Here we search for the thickness of a film with (010) faces that gives AlGa3SbAs3 (Cm) an ionisation energy of 5.22 eV, to within 0.02 eV. The calculations are done with PBEsol, using GPAW. It helps to know from the start that runs are possible only at 4.1, 6.1, 8.2 and 10.2 Å and at no setting in between.

We begin at 8.2 Å. This first run gives 4.96 eV. So far the value is too low. To learn which way to move, we need a second point, and we take it at 4.1 Å. The result is 5.23 eV. This is within the tolerance, so we stop. In total the search needed two runs.